Identification of a crystal with a given band gap among crystals that contain tin

The question is which of 11 crystals that contain tin has a band gap of 2.984 eV, within 0.100 eV. The band gap is calculated for one candidate at a time with SCAN in VASP. The structures used here are those obtained earlier by relaxation with r2SCAN.

Known values of the mean atomic mass for the candidates are as follows.

```
candidate,mean atomic mass (u)
Sn3N4 (P6_3/m),59
K2SnCl6 (Fm-3m),46
Cr6GeSn (P-3m1),63
SnP2H5CI3 (Amm2),48
ZrSn2Pb3O9 (Amm2),73
Cu3Ag3Sn2 (R3m),94
SnSiO4 (P2),35
Si6SnC7 (R3m),27
Cs2PtSn2S4 (Fmmm),92
AuPdSn4Bi4 (P222_1),161
Si5Ge6Sn (P3m1),58
```

Earlier results for crystals that contain tin show that those with a higher mean atomic mass mostly have a smaller band gap. This guides the choice of the next candidate.

Starting with SnSiO4, one obtains 3.244 eV. Since the value is too high, the search moves to a higher mean atomic mass and takes K2SnCl6 (46 u), which yields 2.901 eV. Since this crystal matches the target of 2.984 eV, the search concludes with it.